This report covers a search among 15 crystals of space group I-42m for an effective electron mass of 2.62 mₑ within 0.05 mₑ. Each candidate is calculated separately with r2SCAN in VASP. Starting point: minimum direct gap per candidate, from earlier calculations.

\begin{tabular}{lr}
\hline
candidate & minimum direct gap (eV) \\
\hline
CaSn2PbO6 & 2.84 \\
MgGa2Se4 & 1.68 \\
Al2SnPbO6 & 1.74 \\
KGe2BiO6 & 1.62 \\
AlCd2AgTe4 & 1.38 \\
Ga2CdGeAs4 & 0.42 \\
SrTiAl2O6 & 1.93 \\
LaLuIn2O6 & 2.85 \\
AlCd2AgSe4 & 1.29 \\
Ga2CdSiAs4 & 0.78 \\
CaZn3O4 & 1.92 \\
LaScAl2O6 & 3.47 \\
Rb2KNbO8 & 3.51 \\
AlCd2AgS4 & 1.84 \\
Rb3TaO8 & 3.96 \\
\hline
\end{tabular}

The choice of candidates follows a trend seen earlier for crystals of space group I-42m. Where the minimum direct gap is larger, the effective electron mass is mostly larger as well. Run 1: SrTiAl2O6, 1.41 mₑ. This is too low, so a crystal with a larger minimum direct gap is next: Rb2KNbO8, with 3.51 eV. It gives 2.64 mₑ. This is the crystal that was looked for, and the search ends.